To identify a crystal with an electronic permittivity of 3.329 (tolerance 0.100) among 10 crystals that contain iodine, PBEsol calculations were run in VASP for one candidate at a time. Values of the band gap from earlier calculations are given for all candidates in the table that follows.

```
candidate           band gap (eV)
CsRb2I3 (P-3m1)              3.52
MgScS2I (I-4m2)              2.04
RbI (rock salt)              3.79
NaAgIBr (R3m)                1.83
Cs4I3Cl (Im-3m)              3.93
Na2IBrO6 (Cm)                3.87
K5ICl4 (R-3m)                3.53
Cs2AgBiI5Br (I4mm)           0.68
Li4H3I (Pm-3m)               3.41
Ba2NaIO6 (Fm-3m)             2.45
```

Among crystals that contain iodine, earlier results showed that the electronic permittivity was mostly lower where the band gap was larger, and candidates were chosen accordingly.

The search began with Cs2AgBiI5Br, which gave 7.090. Since the value exceeded the target, the next candidate had a larger band gap. This was CsRb2I3 (3.52 eV), which gave 3.409. This crystal was therefore the one sought, and the search ended.